A crystal with the wanted ionisation energy among films that contain oxygen

Goal: find which of 9 films that contain oxygen has an ionisation energy of 6.81 eV, within 0.20 eV. Candidates are calculated one at a time with PBE in CP2K 2026.2. Relaxation of the structures was done earlier, with PBEsol. Earlier calculations give the following band gap for the candidates:

```
candidate	crystal structure	film	band gap (eV)
CaAlInO4(11-20)	R3m	5.1 Å	1.7
BaSr2O3(10-10)	P-3m1	12.8 Å	0.5
LiNbO3(0001)	R-3	18.9 Å	4.0
SiGeO4(010)	P2_1/c	6.5 Å	3.0
HfGeO4(100)	Cmmm	13.0 Å	1.1
Ca2SnO4(010)	Pbam	9.7 Å	2.7
BaTaSbO6(11-20)	P312	5.4 Å	2.5
BaSr4O5(010)	Immm	5.2 Å	2.2
MgAlInO4(11-20)	R3m	6.6 Å	2.0
```

Earlier results show that for films that contain oxygen the band gap and the ionisation energy mostly rise together: a larger band gap, a higher ionisation energy. The choice follows this rule.

Ca2SnO4(010) comes first and gives 5.10 eV.

Too low. We move to a larger band gap and take LiNbO3(0001) (4.0 eV), which gives 6.92 eV.

That matches the target of 6.81 eV, so this crystal is the one sought. The search ends after two runs.